My question here is which of 9 crystals of space group P-4m2 reaches a formation energy of -1.92 eV/atom, with a tolerance of 0.09 eV/atom. I answered it by calculating candidates one after another with revPBE in GPAW 26.7.0. The following table summarises the volume per atom of each candidate, taken from calculations carried out earlier.

| candidate | volume per atom (Å³) |
|---|---|
| InCuTe2 | 32.02 |
| ZrGeO4 | 11.20 |
| Cd2TeSe | 33.65 |
| HfGeO4 | 11.14 |
| SiGe2Sn | 26.19 |
| TiGeO4 | 10.69 |
| AlBiSb2 | 37.56 |
| InAlSb2 | 33.58 |
| Ge6SnPb5 | 33.51 |

My choice is guided by earlier results for crystals of space group P-4m2, in which those with a larger volume per atom mostly also show a higher formation energy.

The search starts with Ge6SnPb5. Its formation energy is 0.19 eV/atom.

The result is above the target. Moving to a smaller volume per atom, I took TiGeO4, at 10.69 Å³, which gives -1.96 eV/atom.

The search is over: this is the crystal that meets the target of -1.92 eV/atom.